Matching a target band gap within crystals of space group Cmcm

Find one of 9 crystals of space group Cmcm whose band gap is 5.6 eV, within 0.1 eV. You compute the candidates one after another using PBEsol in CP2K 2026.2.

For each candidate we already know the formation energy from previous calculations, as the table shows.

```
candidate  formation energy (eV/atom)
K2FeO4                         -1.472
BaCdSO                         -1.650
Al2SiO5                        -2.901
BaCaSO                         -2.331
Ca3Sn2O7                       -2.312
Na2FeO4                        -1.382
Li2FeO4                        -1.469
FeNiSi                         -0.303
Rb2FeO4                        -1.465
```

For crystals of space group Cmcm, previous calculations show that formation energy and band gap mostly move in opposite directions. A higher formation energy thus points to a smaller band gap, and we choose accordingly. The first candidate is BaCaSO, and its band gap comes out as 2.1 eV. The value is too low. Next is Al2SiO5, whose formation energy of -2.901 eV/atom is lower, and the result is 5.6 eV. The value is close enough to 5.6 eV, so this crystal is the answer.